We want to find, among 15 crystals that contain tin, one with a maximum zone-centre phonon frequency without LO shift of 776 cm⁻¹, give or take 30 cm⁻¹. I calculate the maximum zone-centre phonon frequency without LO shift with MACE-MPA-0 in MACE 0.3.16 for one candidate after the other. For every candidate the mean atomic mass is already available, as shown in the following table.

\begin{tabular}{lr}
\hline
candidate & mean atomic mass (u) \\
\hline
Sc2ZnSnO6 (P-6m2) & 37 \\
HfCd2SnO6 (R3) & 62 \\
PtSiSnC (P3m1) & 88 \\
HfSnPbC (P3m1) & 129 \\
ScPtSn2 (P4/mmm) & 119 \\
BaCaSn2O6 (P4mm) & 51 \\
Li4Au2SnPb (R3m) & 93 \\
ZrSi2SnO8 (Pm) & 33 \\
Zr2HfSnSe8 (I-4) & 93 \\
ZnSnO3 (Ibam) & 46 \\
MgSn2PbO6 (P4/mmm) & 56 \\
SnSiO4 (P-3m1) & 35 \\
BaCaSn2O6 (Fm-3m) & 51 \\
Sn3N4 (Fd-3m) & 59 \\
Sn4Pb2Se3S3 (P2/m) & 102 \\
\hline
\end{tabular}

Earlier results for crystals that contain tin show that those with a higher mean atomic mass mostly have a lower maximum zone-centre phonon frequency without LO shift, so I used that to guide the choice.

1. First came BaCaSn2O6 (P4mm). Its maximum zone-centre phonon frequency without LO shift came out at 713 cm⁻¹.
2. The result lies below the target. The next candidate was ZnSnO3, with a lower mean atomic mass of 46 u, and it gave 786 cm⁻¹.

That matches the target of 776 cm⁻¹ within the tolerance, so this is the crystal I was looking for. It took two runs to find it.